The question addressed is which biaxial strain in the (0001) plane brings the volume per atom of ScRuP (P-62m) to 15.433 Å³, within 0.040 Å³. Answers are obtained from PBE calculations carried out in VASP. Within this study, a crystal can be evaluated at -2, -1, 0, +1 and +2 % only.

The first run, at 0 %, gives 15.047 Å³. The result up to this point is too low. Given that stretching a crystal usually gives it more volume, the setting +1 % is examined next. It gives 15.237 Å³. According to a linear estimate based on the last two runs, the target should be met at about +2.0 %. At +2 %, the nearest setting that can be used, the result is 15.438 Å³. This is within the tolerance around the target, and no further runs are needed. The search required three runs in total.